# Which of the crystals that contain tellurium has the mean nearest-neighbour distance we want

We look for a crystal with a mean nearest-neighbour distance of 2.4665 Å, within 0.0200 Å, among 14 crystals that contain tellurium, calculating one candidate after another with PBEsol in VASP 6.6.1.

Each candidate comes with a known mean atomic mass, listed here:

| candidate | structure | mean atomic mass (u) |
|---|---|---|
| Li2GaPTe | P4/mmm | 48.44 |
| HgTe2I | Pmma | 145.67 |
| Ga3Te2S | P-3m1 | 82.74 |
| Zn5CdTe2S4 | Cm | 68.56 |
| AuBiTe2 | R3m | 165.29 |
| LiAlTe2 | I-42d | 72.28 |
| LiSbTe2 | P-42_1m | 95.97 |
| Cd7HgTe2S6 | P3m1 | 89.69 |
| Zn3CdTeS3 | R3m | 66.54 |
| SnTe | NiAs type | 123.16 |
| Mg2TeSe | I-42d | 63.80 |
| MgZn3Te2SeS | Pm | 73.33 |
| Zn3SnTeSe2S | Pmm2 | 79.06 |
| Mg6TeSeS4 | P3 | 40.05 |

Earlier results for crystals that contain tellurium show that those with a higher mean atomic mass mostly have a larger mean nearest-neighbour distance as well, which helps to guide the choice.

Beginning with Mg2TeSe, we obtain a mean nearest-neighbour distance of 2.6322 Å. Too high, so we turn to a lower mean atomic mass, choosing Mg6TeSeS4 (40.05 u), which gives 2.4776 Å. This is the crystal being sought, so the search ends here.